The aim is to find, among 9 crystals of space group Immm, a crystal with a maximum atomic spin moment of 0.91 μB, accepted within 0.09 μB. Each candidate is calculated separately with r2SCAN, using the unnamed plane-wave code.

Previous calculations have determined the mean nearest-neighbour distance of each candidate. These values are collected in the table below.

```
candidate	mean nearest-neighbour distance (Å)
Mg2NiO3	2.089
Sr2FeO3	2.163
BaSrCo6O8	1.983
Ir3WO8	1.961
AlIn2Fe3Co6	2.473
Mg2VO3	2.089
Sr2MnO3	2.137
Th2MnN3	2.137
Ti2NbVO8	1.964
```

For crystals of space group Immm, earlier results indicate that the maximum atomic spin moment is mostly larger where the mean nearest-neighbour distance is larger. The search uses this to decide which candidate to try.

The first crystal to be calculated is Sr2FeO3, and the result is 3.48 μB. The last result exceeds the target, so Ir3WO8 is calculated next, with a smaller mean nearest-neighbour distance of 1.961 Å. It gives 0.36 μB. By a straight line through the two latest results, the target lies near a mean nearest-neighbour distance of 1.997 Å. So next is BaSrCo6O8, at 1.983 Å: 2.29 μB. Because the value is too high, the search turns to Ti2NbVO8, which has a smaller mean nearest-neighbour distance (1.964 Å). The calculation gives 1.44 μB. The search over four runs did not find the crystal it was looking for. Based on the guiding rule and the values obtained, its mean nearest-neighbour distance should lie between 1.961 Å and 1.964 Å. No untried candidate falls in this window. The value closest to the aim was 1.44 μB, for Ti2NbVO8.